**Matching a wanted density within crystals that contain titanium**

Using VASP with PBEsol, we calculate the density of 16 crystals that contain titanium one by one until one comes to 9.78 g/cm³, within 0.10 g/cm³. For every candidate, the mean atomic mass is known beforehand and given below.

```
candidate    structure  mean atomic mass (u)
TiSi2             Cmcm                  34.7
TiAs         NiAs type                  61.4
TiTe2              P-1                 101.0
Ti3SiO8           Cmmm                  25.0
TiO2            P2_1/m                  26.6
HfTi           WC type                 113.2
TiSi3       Cu3Au type                  33.0
TiO              Pm-3m                  31.9
Ti3Al            P-6m2                  42.6
TiSe       zinc blende                  63.4
TiClO             Pmmn                  33.1
TiB3        Cu3Au type                  20.1
TiO2         CdI2 type                  26.6
TiAl3             I4mm                  32.2
TiSi3            Fm-3m                  33.0
TiTe              R-3m                  87.7
```

In earlier results for crystals that contain titanium, the mean atomic mass and the density mostly rose together, with a higher mean atomic mass matching a higher density. This informs which candidate comes next.

The first result, for Ti3Al, is 4.27 g/cm³.

Since the value is below the target, we turn to HfTi, with a higher mean atomic mass of 113.2 u. It returns 9.76 g/cm³.

This is within the tolerance, so this crystal is the one sought.